The search covered 10 crystals of space group C2/m that contain nitrogen, and the aim was an effective hole mass of 0.455 mₑ, within 0.020 mₑ. The effective hole mass was obtained for each candidate in turn with GLLB-SC in GPAW 26.7.0. Before these calculations, the structures had been relaxed with a different method, PBEsol.

For each candidate, the band gap was available from previous calculations, as the table shows.

```
candidate   band gap (eV)
Al3InN4             3.355
Sc2AlN3             1.853
Si3Ge2SnN8          2.855
YAl3N4              3.628
Al3BN4              4.648
ScAl3N4             4.176
Ca2MgC3N6           6.609
HfSiGe4N8           2.140
NaN3                6.377
GaAl3N4             4.397
```

Previous results had indicated that, among crystals of space group C2/m that contain nitrogen, a larger band gap usually meant a larger effective hole mass, and candidates were chosen with this in view.

A first calculation, for Al3InN4, gave an effective hole mass of 0.583 mₑ.

This was too high, so a crystal with a smaller band gap was taken next: Si3Ge2SnN8, whose band gap was 2.855 eV. It gave 0.759 mₑ.

For Si3Ge2SnN8, the value moved away from the target rather than toward it. This showed that the band gap did not decide everything, and the search was continued. As the value was above the target, Sc2AlN3 was calculated next, having a smaller band gap, 1.853 eV. It gave 0.452 mₑ.

The crystal examined last was accordingly the one being looked for.